Among 10 crystals of space group P6_3mc, we look for one with a formation energy of -0.7437 eV/atom, within 0.0400 eV/atom. The formation energy is calculated with PET-OMat-S in UPET for one candidate after another.

Earlier calculations have already provided the mean nearest-neighbour distance for all candidates. They are collected in the following table.

| candidate | mean nearest-neighbour distance (Å) |
|---|---|
| AgGeN | 2.245 |
| TaCrAlC | 2.213 |
| K6ZnTe4 | 3.181 |
| K6ZnSe4 | 2.973 |
| TiVWC | 2.294 |
| ZrNiGe | 2.519 |
| ZnS | 2.359 |
| ScGaAu | 2.705 |
| CaCuBi | 2.869 |
| K6ZnS4 | 2.844 |

Among crystals of space group P6_3mc, a larger mean nearest-neighbour distance has mostly gone together with a lower formation energy in earlier results, and this guides our choice.

We begin with AgGeN, for which the calculation gives 0.2673 eV/atom. This is too high, so we turn to a crystal with a larger mean nearest-neighbour distance: K6ZnTe4, whose mean nearest-neighbour distance is 3.181 Å. It gives -0.9737 eV/atom. By a straight-line estimate, we want a mean nearest-neighbour distance of about 3.008 Å. The remaining candidate closest to this is K6ZnSe4, at 2.973 Å, and it gives -1.0871 eV/atom. Contrary to the rule of thumb, K6ZnSe4 took us further from the target. The mean nearest-neighbour distance is evidently not the only factor, so we carry on. Since we are below the target, we choose a crystal with a smaller mean nearest-neighbour distance. ScGaAu, at 2.705 Å, gives -0.7365 eV/atom. The search is finished, since this crystal comes close enough to -0.7437 eV/atom. It took four runs.